Adjustment of volume per atom to meet a pressure specification for SiC (rock salt)

This memo reports a search for the volume per atom at which SiC (rock salt) has a pressure of -25.1 GPa, to within 2.0 GPa. All runs use LDA in the unnamed code. Runs are available only at 8.039, 8.168, 8.49, 9.104 and 14.129 Å³.

Starting at 14.129 Å³ yields -42.5 GPa. So far the value is too low, and a smaller volume means a higher pressure. On that basis 8.49 Å³ is next. Outcome: -12.8 GPa. The next setting comes from a straight line through the last two runs, which hits the target at roughly 10.83 Å³. Nearest available is 9.104 Å³, with -24.2 GPa. Since this is within tolerance, the search ends after three runs.

All runs described above are listed below in the order they were made.

```
volume per atom (Å³)  pressure (GPa)
14.129                         -42.5
8.49                           -12.8
9.104                          -24.2
```